## Matching a required density within crystals of space group P-6m2 that contain sulfur

Out of 10 crystals of space group P-6m2 that contain sulfur, I want one whose density comes to 4.37 g/cm³ within 0.20 g/cm³. The calculations use optB86b-vdW in VASP 6.6.1, and I do them for one candidate at a time. The mean atomic mass is already known for every candidate and is listed below.

| candidate | mean atomic mass (u) |
|---|---|
| Y2Te2S | 93 |
| WTeS | 114 |
| ReMoSe2S2 | 84 |
| GaInS2 | 62 |
| TaTeS | 114 |
| NbTeS | 84 |
| TiTeS | 69 |
| NbWS4 | 67 |
| WMoSe2S2 | 84 |
| NbFeSe2S2 | 62 |

For crystals of space group P-6m2 that contain sulfur, earlier results link a higher mean atomic mass to a higher density in most cases. That guided which candidate I took.

I began with TaTeS. Its density comes out as 8.39 g/cm³. Since the result is above the target, I picked a crystal with a lower mean atomic mass: NbWS4, at 67 u. It gives 6.01 g/cm³. Above the target, so next comes GaInS2, whose mean atomic mass is lower at 62 u. It gives 4.28 g/cm³. This crystal meets the criterion, so I stopped after three runs.